# A search of crystals of space group P-4m2 for a specified minimum optical phonon frequency

Which of 9 crystals of space group P-4m2 has a minimum optical phonon frequency of 167 cm⁻¹, within 5 cm⁻¹? We calculated the minimum optical phonon frequency with rSCAN in VASP, one candidate at a time. For all candidates, the mean atomic mass is known in advance, as listed below.

| candidate | mean atomic mass (u) |
|---|---|
| GaInAs2 | 83.60 |
| GaBP2 | 35.62 |
| Mg3HgS4 | 50.22 |
| GaInSb2 | 107.02 |
| GaInN2 | 53.14 |
| SiSnC2 | 42.70 |
| InBP2 | 46.89 |
| In2AsP | 83.88 |
| Al2SbAs | 62.66 |

Earlier results establish a tendency within crystals of space group P-4m2: those with a higher mean atomic mass mostly have a lower minimum optical phonon frequency. The candidates were chosen with this in mind.

We began with InBP2, for which the minimum optical phonon frequency is 134 cm⁻¹. Since the result is too low, GaBP2, whose mean atomic mass is lower at 35.62 u, was calculated next, giving 165 cm⁻¹. This agrees with the target of 167 cm⁻¹ within the tolerance, so this crystal is the one sought, identified after two runs.